The question for YSc4N5 (R-3m) is which strain along [1-100] under uniaxial stress gives a volume per atom of 12.03 Å³ within 0.02 Å³. Runs with r2SCAN in VASP settle it. Runs are possible only at -2, -1, 0, +1 and +2 %, so the answer is limited to these settings.

At 0 %, the first result is 12.09 Å³. So far the result is too high. It is known that stretching a crystal usually gives it more volume. This points to -2 % as the next setting, which yields 11.94 Å³. A straight line through the last two runs reaches the target at about -0.8 %. The nearest available setting is -1 %, which gives 12.02 Å³. The result is close enough to 12.03 Å³, and no further runs are needed.